Identifying a crystal with a prescribed band gap among crystals that contain yttrium

The goal was to identify which of 8 crystals that contain yttrium has a band gap of 1.34 eV to within 0.10 eV. For this purpose, the band gap was calculated with HSE06@PBE in GPAW 26.7.0, one candidate after another. All calculations were performed on structures that had previously been relaxed with LDA.

As a guide to the search, the table below lists the mean atomic mass of each candidate, which is already known.

```
candidate,structure,mean atomic mass (u)
Y2Te2Se,P-6m2,102.4
La2YNbO7,Ama2,52.0
Y3Al2In3N8,Cm,48.6
YAlGa2N4,Pm,38.9
YAgTe2,I-42d,113.0
YAlAsP,R3m,55.4
YTaO4,P-4m2,55.6
YAl3O6,R3,26.6
```

The choice of candidates was guided by earlier results for crystals that contain yttrium, in which a higher mean atomic mass mostly goes together with a smaller band gap. We began with Y3Al2In3N8, for which the calculation yields 2.65 eV. The value exceeds the target, and we therefore selected YTaO4, whose mean atomic mass of 55.6 u is higher. Its calculation gives 4.36 eV. Contrary to the rule of thumb, the result for YTaO4 moved away from the target, indicating that the mean atomic mass is not the sole factor, and the search continued with the remaining candidates. As the value lies above the target, the search continued with Y2Te2Se, which has a higher mean atomic mass of 102.4 u and gives 1.30 eV. This candidate is accordingly the crystal in question, which brought the search to an end.